For Ti2V2Si3Ge (Pm), we seek the strain along [100] under uniaxial stress at which the volume per atom equals 14.488 Å³ within 0.020 Å³, using PBE calculations in VASP. For reference, the available settings are -2.4, -1.2, 0, +1.2 and +2.4 %, and no others.

The search starts at 0 %, with a result of 14.414 Å³. The current value is too low. From physics, stretching a crystal usually gives it more volume, so the search steps to +2.4 %. This gives 14.582 Å³. A straight line through the last two runs reaches the target at about +1.1 %. The nearest available setting is +1.2 %, which gives 14.497 Å³. With this, the target of 14.488 Å³ is reached within the tolerance, and no further runs are needed.

Each run mentioned above is listed here, from first to last.

```
strain (%)  volume per atom (Å³)
0                         14.414
2.4                       14.582
1.2                       14.497
```